Which of 12 crystals that contain bismuth has a mean nearest-neighbour distance of 2.1546 Å, within 0.0300 Å? We calculate the mean nearest-neighbour distance with PBEsol in Quantum ESPRESSO 7.5, one candidate at a time.

Here are the candidates with their mean atomic mass, which is known in advance.

```
candidate        structure  mean atomic mass (u)
KHf2BiO6              Amm2                 70.11
Au2Bi          cubic Laves                200.97
LiBiO3                 R-3                 52.78
V3BiSb                R-3m                 96.71
LiSn2BiO6               R3                 54.93
Ba2TaBiO6            Fm-3m                 76.06
Al3GaBiAs3             R3m                 73.05
Bi2O3                 P31c                 93.19
BaSrHf2Pt4Bi4          R3m                183.18
AlGaBiP               P3m1                 84.16
Bi4Se3                R-3m                153.26
Cs3BiSbBr9            P3m1                103.47
```

The choice of candidate is guided by earlier results for crystals that contain bismuth, in which a higher mean atomic mass mostly came with a larger mean nearest-neighbour distance.

1. The search starts with BaSrHf2Pt4Bi4, which gives 2.7810 Å.
2. That is too high. Moving to a lower mean atomic mass, we take V3BiSb, whose mean atomic mass is 96.71 u. Its result is 2.6751 Å.
3. Since the result is above the target, we look for a lower mean atomic mass. LiBiO3, at 52.78 u, gives 2.1004 Å.
4. From a linear estimate, a mean atomic mass of about 56.92 u should hit the target. Of the remaining crystals, LiSn2BiO6 is closest at 54.93 u, and its result is 2.0958 Å.
5. Here the rule of thumb fails: the result for LiSn2BiO6 lies further from the target. Other things besides the mean atomic mass matter, and we go on. Since the result is below the target, we look for a higher mean atomic mass. KHf2BiO6, at 70.11 u, gives 2.1265 Å.

The search ends here, as this crystal matches what we were looking for.